The question is simple: for which biaxial strain in the (010) plane does the band gap of Si2N2O (Cmc2_1) come to 7.80 eV, within a margin of 0.04 eV? Calculations with PBE0@PBE in GPAW 26.7.0 supply the answer. Each structure had first been relaxed with PBEsol, a separate method from that used for the calculations themselves. The choice is limited, as the calculations can be carried out only at -4.5, -3, -1.5 and 0 %.

The first run, at 0 %, gives 7.26 eV. The search began at an extreme setting, and the result came out too low. That leaves settings on one side only. Trying -3 % next gives 7.79 eV. That meets the target: at -3 %, the result is 7.79 eV, close enough to 7.80 eV, after two runs.